The question is at which biaxial strain in its plane the mean nearest-neighbour distance of ZrSnSe4 (single layer) reaches 2.7180 Å, within 0.0030 Å. It is answered by calculations with PET-OMat-S+D3(BJ) in UPET. At settings other than 0, +1.5, +3 and +6 %, no runs could be done.

The first run, at 0 %, gives 2.6999 Å.

The current result is too low, and stretching a crystal usually moves its atoms apart. This fixes the side on which the next setting is chosen. At +3 % the calculation gives 2.7249 Å.

A straight line through the last two runs reaches the target at about +2.2 %. The nearest available setting is +1.5 %, which gives 2.7123 Å.

No available setting meets the tolerance. The target of 2.7180 Å lies between the results for the neighbouring settings +1.5 % and +3 %, of which +1.5 % comes closer, at 2.7123 Å. A straight line through the two results reaches the target near +2.2 %.